The question is at which thickness of a film with (110) faces the minimum direct gap of SiS2 (I-42d) reaches 2.37 eV, within 0.01 eV. We answer it with PBE calculations in Quantum ESPRESSO 7.5. The available runs are at 6, 8, 10 and 12 Å only.

At 6 Å the result is 2.28 eV. The first run used a setting at the end of the range. Its result was too low. Only settings on one side remain. The next run uses 10 Å. It gives 2.47 eV.

Since 6 Å and 10 Å bracket the target, the next run is at 8 Å, between them: 2.36 eV. The result matches 2.37 eV within the tolerance, which ends the search after three runs.